### Density of crystals that contain oxygen: locating a target value

Task: find, among 13 crystals that contain oxygen, a crystal whose density is 4.926 g/cm³ (tolerance 0.100 g/cm³). Method: optB88-vdW+U, program: VASP 6.6.1, one candidate per run.

The following table lists the mean atomic mass of the candidates, which is known beforehand.

```
candidate                  mean atomic mass (u)
Mn3MoO6 (R-3)                             35.68
Ba2HfPbO6 (P4/mmm)                        75.63
HfTiNb2O8 (Cmm2)                          45.01
In2O (Pn-3m)                              81.88
PbTiO3 (cubic perovskite)                 60.61
Cu2O (Pn-3m)                              47.70
Mn3WO6 (R-3)                              44.46
Ba2SnPbO6 (P4/mmm)                        69.66
KSrTi2O6 (P4/mmm)                         31.84
HfTiTaNbO8 (Cmm2)                         52.35
TiNbO4 (Cmmm)                             34.13
SnO2 (fluorite)                           50.24
Ni3O4 (Fd-3m)                             34.30
```

The choice is guided by earlier results for crystals that contain oxygen: in these, a higher mean atomic mass mostly comes with a higher density. We start with In2O. The result is 5.993 g/cm³. The last result is too high, so the next candidate has a lower mean atomic mass: Ba2SnPbO6, with 69.66 u. It gives 7.464 g/cm³. Against expectation, Ba2SnPbO6 moved the result away from the target. The mean atomic mass alone does not determine the outcome. The search goes on. Since the value exceeds the target, we move to a lower mean atomic mass and take Ni3O4, whose mean atomic mass is 34.30 u. The result is 6.303 g/cm³. The value is above the target. The next candidate, KSrTi2O6, has a lower mean atomic mass of 31.84 u and yields 4.271 g/cm³. Too low. Next is a crystal with a higher mean atomic mass, namely TiNbO4 (34.13 u), which gives 4.981 g/cm³. The result is within the tolerance, so this is the crystal that was looked for.